Question: at what strain along [0001] under uniaxial stress does the maximum zone-centre phonon frequency without LO shift of MgSnN2 (R3m) reach 638.1 cm⁻¹, within 0.7 cm⁻¹? I answered this with PBE calculations in VASP 6.6.1. There are no runs outside 0, +1, +2 and +3 %, so intermediate settings cannot be checked.

The initial calculation at +3 % gives 628.3 cm⁻¹. Result of the first run is too low, and it was taken at the outermost setting. The search therefore continues on the only side left, with +2 %, giving 633.4 cm⁻¹. Fitting a line through the last two results puts the target near +1.1 %. I ran the nearest setting, +1 %: 638.0 cm⁻¹. That is within the tolerance of the target, so the search stops here after three runs.

For reference, here are the runs in the sequence they were done.

```
strain (%),"max. phonon at Γ, no LO shift (cm⁻¹)"
3,628.3
2,633.4
1,638.0
```